The search ran over 14 crystals that contain sulfur, looking for a band gap of 0.68 eV within 0.04 eV. Candidates were calculated one after another with HSE06@PBE in GPAW. All the crystal structures had been relaxed beforehand with PBE+D3(BJ), and those were the structures the calculations used. What we knew going in was the mean atomic mass of each candidate, shown below.

| candidate | mean atomic mass (u) |
|---|---|
| Sb8TeSe4S7 (Pm) | 82.10 |
| ZrSO (P-4m2) | 46.43 |
| W2Se3S (P2/m) | 106.11 |
| ZrPtS4 (P2/c) | 69.09 |
| Bi2Sb2Se3S3 (R3m) | 99.46 |
| BiSbS3 (P2_1/m) | 85.38 |
| WMo3Se3S5 (P3m1) | 72.41 |
| BiSbTeSeS (P2/m) | 113.87 |
| ZrS2 (P6_3mc) | 51.78 |
| Bi2Sb6Te6Se5S (Pm) | 117.05 |
| Al4Te2SeS (Cm) | 59.27 |
| Sn3Se4S2 (R3) | 81.79 |
| BiSbS3 (C2/m) | 85.38 |
| LaBiS2O (P4/nmm) | 85.60 |

Earlier work on crystals that contain sulfur had shown that a higher mean atomic mass mostly meant a smaller band gap, so we chose accordingly.

Our first calculation was for BiSbS3 (P2_1/m) and gave a band gap of 0.94 eV. It was too high, so we went for a crystal with a higher mean atomic mass. That was Bi2Sb2Se3S3, at 99.46 u, and it came out at 0.69 eV. That matched 0.68 eV, which made this the crystal we had been after.